This study identifies, by calculation, the strain along [0001] under uniaxial stress required for the mean nearest-neighbour distance of ScInN2 (R-3m) to equal 2.2775 Å within 0.0008 Å. All runs use MACE-MPA-0 as implemented in MACE. No settings other than -4.5, -3, -1.5 and 0 % were included in the calculations.

An initial run at 0 % yields 2.2836 Å. The present value is too high. Because stretching a crystal usually moves its atoms apart, the appropriate next setting is −3 %, and this yields 2.2727 Å.

From a linear estimate through the last two points, the target should lie at roughly −1.7 %. At −1.5 %, the closest available setting, we obtain 2.2778 Å. Agreement with 2.2775 Å is thus achieved within the tolerance, concluding the search after three runs.